Among 8 crystals of space group C222, one with a volume per atom of 25.3 Å³, within 0.5 Å³, is sought. Calculations use r2SCAN in VASP 6.6.1, for one candidate at a time.

We already know the mean atomic mass of every candidate. The values are listed here.

| candidate | mean atomic mass (u) |
|---|---|
| Ga6SbAsP4 | 61.6 |
| Zr2CoNi3Si4 | 53.0 |
| Al8Cu3Ru | 42.3 |
| Ti2NbWO8 | 41.7 |
| Hf2NbMoO8 | 56.2 |
| Ta2WSi6 | 79.4 |
| AuSn2Bi2 | 170.5 |
| CoNiSn8 | 106.7 |

The choice follows a trend seen in earlier results for crystals of space group C222. Those with a higher mean atomic mass mostly have a larger volume per atom.

1. For Al8Cu3Ru, the first candidate, the volume per atom is 14.7 Å³.
2. The result is too low. We turn to a higher mean atomic mass and choose CoNiSn8 (106.7 u). It yields 22.7 Å³.
3. Since the result is too low, AuSn2Bi2 comes next. Its mean atomic mass of 170.5 u is higher. The calculation gives 28.0 Å³.

The search ended without a match. The results so far and the search rule place the wanted crystal at a mean atomic mass between 106.7 u and 170.5 u. No untried candidate falls in that range. The closest result was that of CoNiSn8, at 22.7 Å³.